### GaGe2SbTe5 (P3m1): biaxial strain in the (0001) plane required for a given in-plane stress

For GaGe2SbTe5 (P3m1), the in-plane stress is to be brought to -1.2 GPa, within 0.1 GPa, by choice of biaxial strain in the (0001) plane. Each run is a calculation with rev-vdW-DF2 in Quantum ESPRESSO. The calculations are restricted to the settings -1.5, -0.75, +0.75 and +1.5 %.

A first calculation at +0.75 % returns 0.4 GPa.

The last result is too high, and more stretching needs more tensile stress. Accordingly, -0.75 % is tried next. It yields -0.6 GPa.

Fitting a straight line to the last two runs gives roughly -1.65 %. The closest setting is -1.5 %, where the value is -1.2 GPa.

This meets the target -1.2 GPa within the tolerance. The search ends, having taken three runs.

All runs are summarised below, in the order of execution.

```
strain (%)  in-plane stress (GPa)
0.75                          0.4
-0.75                        -0.6
-1.5                         -1.2
```